For SiSn (zinc blende), which share of Sn replaced by Ge gives a transverse speed of sound of 2.973 km/s, within 0.030 km/s? We answer this with calculations in UPET 0.3.1, using PET-OMat-S. Calculations can be run only at the following settings: 0, 25, 50, 75 and 100 %.

Starting at 100 %, we obtain 3.736 km/s. With the first setting already at the limit of the range and its result too high, every remaining candidate lies on one side. Next in line is 75 %, with a result of 3.393 km/s. A linear estimate from the last two runs puts the target at roughly 44 %. We therefore run at 50 %, the closest available setting, and obtain 3.129 km/s. A straight line through the last two runs reaches the target at about 35 %. The nearest available setting is 25 %, which gives 2.963 km/s. This is within the tolerance of the target, and the search is complete.

All of the runs set out above are collected in the following table, in the order in which they were made.

```
share replaced (%),transverse speed of sound (km/s)
100,3.736
75,3.393
50,3.129
25,2.963
```